## SnSe2 (CdI2 type): strain along [1-100] under uniaxial stress for a specified mean nearest-neighbour distance

At which strain along [1-100] under uniaxial stress does SnSe2 (CdI2 type) have a mean nearest-neighbour distance of 2.7171 Å, within 0.0020 Å? This is determined with PBE+D3(BJ) calculations in VASP. The available settings are limited to -2.25, -1.5, -0.75 and 0 %. No other values can be run.

A first calculation at -0.75 % yields 2.7224 Å.

The value is too high. Since stretching a crystal usually moves its atoms apart, the next run uses -2.25 %, which gives 2.7054 Å.

A straight-line estimate gives about -1.22 %. The nearest setting, -1.5 %, yields 2.7138 Å.

Look at -1.5 % and -0.75 %. No other setting lies between them. The target of 2.7171 Å falls between their results. But both results miss the tolerance. So the search ends with -1.5 % as the closest, at 2.7138 Å. Drawing a straight line between the two results gives about -1.21 %.

For reference, the runs described above are tabulated below in chronological order.

\begin{tabular}{lr}
\hline
strain (\%) & mean nearest-neighbour distance (Å) \\
\hline
-0.75 & 2.7224 \\
-2.25 & 2.7054 \\
-1.5 & 2.7138 \\
\hline
\end{tabular}